Our aim was to identify, among 10 crystals that contain lead, a crystal with a Young's modulus of 223 GPa to within 8 GPa. Each candidate's Young's modulus was calculated in turn with SevenNet-0 in SevenNet.

Previous calculations provide the formation energy for all candidates, which are summarised in the table that follows.

```
candidate            formation energy (eV/atom)
PtPb2 (P31m)                              −0.17
Li2Ta2PbO7 (I4/mmm)                       −2.48
CaNi4Si2Pb (P-6m2)                        −0.37
HfRuPb2O6 (C2/m)                          −1.77
SrGe2PbO6 (P4/mmm)                        −1.79
BaHf2PbO6 (P4/mmm)                        −3.00
Sr2ZrPbO6 (C2/m)                          −2.50
GePb3S4 (P4/mmm)                          −0.41
Si5Sn2Pb (P-42m)                           0.29
Rb2PbSeSO6 (R-3m)                         −1.45
```

Within crystals that contain lead, earlier results show the formation energy and the Young's modulus moving in opposite directions for the most part, with a higher formation energy mostly meaning a lower Young's modulus, and this informed the order of the search. A first calculation, for CaNi4Si2Pb, yielded a Young's modulus of 76 GPa. This is too low, so we turned next to a crystal with a lower formation energy, namely Li2Ta2PbO7, whose formation energy is −2.48 eV/atom. It gave 170 GPa. Since the value lay below the target, the next candidate was BaHf2PbO6, which has a lower formation energy of −3.00 eV/atom, and its calculation returned 222 GPa. The search therefore stopped with this crystal as the one being looked for.